Here we have 9 crystals of space group P4/mmm. We want one whose maximum zone-centre phonon frequency without LO shift is 254 cm⁻¹, give or take 10 cm⁻¹. The runs use PET-OMAD-S in UPET, one candidate at a time. We start from the mean atomic mass, which is known for all candidates:

```json
[
  {"candidate": "TiTaAl5Mo", "mean atomic mass (u)": 57.46},
  {"candidate": "Sr2LiCBr", "mean atomic mass (u)": 54.82},
  {"candidate": "CsAgPb2Br6", "mean atomic mass (u)": 113.46},
  {"candidate": "Sc6AlB2Sb", "mean atomic mass (u)": 44.01},
  {"candidate": "K2PdBr4", "mean atomic mass (u)": 72.03},
  {"candidate": "CoPdSi4", "mean atomic mass (u)": 46.28},
  {"candidate": "MgZn2Cu", "mean atomic mass (u)": 54.65},
  {"candidate": "CsSn2PCl6", "mean atomic mass (u)": 61.40},
  {"candidate": "Sr6CSN2", "mean atomic mass (u)": 59.78}
]
```

Among crystals of space group P4/mmm, a higher mean atomic mass mostly goes with a lower maximum zone-centre phonon frequency without LO shift. Earlier results show this. It guides our choice.

We start with Sr6CSN2. The result is 487 cm⁻¹. The result is too high. A crystal with a higher mean atomic mass should help. We choose K2PdBr4, at 72.03 u, and get 256 cm⁻¹. This is the crystal we want. It took two runs to find it.